Using PBE in VASP, we work through 9 crystals of space group P4/mmm, one at a time, in search of a volume per atom of 19.0 Å³ within 1.0 Å³.

Each candidate comes with a known mean atomic mass, collected in the table below.

```
candidate	mean atomic mass (u)
LaHfF5	58.91
BaZr2O3	61.30
Sr3Br	85.69
MnSi4C	29.88
HoMoN2	72.22
CsDyPt	163.50
In2SbSe3	98.05
CdTe	120.00
AlP5	30.31
```

Earlier results establish a rule that holds for crystals of space group P4/mmm: the mean atomic mass and the volume per atom mostly rise together. This rule steers the search.

We calculate In2SbSe3 first and obtain 47.6 Å³. Since the result is too high, the next candidate has a lower mean atomic mass. We choose MnSi4C (29.88 u) and obtain 12.3 Å³. A straight line through the last two results crosses the target at a mean atomic mass near 42.82 u. We therefore calculate AlP5, whose mean atomic mass of 30.31 u is closest, and get 19.2 Å³. This crystal is the one the search looks for, so it ends here.